For MgSn2O3 (single layer), which strain along a shortest lattice vector under uniaxial stress gives an electron affinity of 2.37 eV? A result within 0.01 eV counts. We find out with HSE06@PBE in GPAW. We did not relax the structures with the same method. That step was done with LDA. Only a fixed set of settings can be run: 0, +1, +2 and +4 %.

At 0 %, the first run gives 2.40 eV. The first run sat at one end of the settings, and the value was too high. There is nowhere to go but the other way. So the next run uses +2 %, which gives 2.34 eV.

From the last two runs, a linear estimate puts the target at about +1.0 %. We take +1 %, the closest available. It gives 2.37 eV. That falls within the tolerance. We are done after three runs.